There are 8 films with (001) faces to choose from. The aim is an ionisation energy of 6.34 eV, within 0.07 eV. Candidates are calculated one after the other with PBE in VASP 6.6.1. The table below gives the band gap of each candidate, taken from earlier calculations.

```
candidate        crystal structure                     film  band gap (eV)
Rb3B3H8Cl4(001)                  –  10 Å, Cl at the surface           1.34
Na3AsS4(001)               P-42_1c                   14.4 Å           1.74
LaNbO4(001)                 I4_1/a                    8.8 Å           3.90
CdAs(001)                     Pbca                    8.2 Å           0.67
Si(001)                    diamond         20.5 Å, H-capped           0.85
K3Ag2F5(001)                     –  14 Å, Ag at the surface           1.69
Ge(001)                   P4_32_12          5.4 Å, H-capped           1.76
Lu2Sc2SeO5(001)                  –  12 Å, Se at the surface           0.52
```

The choice is guided by a trend. For films with (001) faces, those with a larger band gap mostly show a higher ionisation energy. The first candidate is Rb3B3H8Cl4(001). Its ionisation energy comes out as 3.82 eV. The value is too low. A larger band gap is called for, so LaNbO4(001) comes next (3.90 eV). The result is 6.91 eV. The result lies above the target. We therefore turn to a crystal with a smaller band gap: Ge(001), at 1.76 eV. Its value is 5.21 eV. This search closes without a result after three runs. Its guiding rule and the values found so far point to a band gap above 1.76 eV and below 3.90 eV. No candidate left untried lies in that window. The best approach was 6.91 eV, for LaNbO4(001).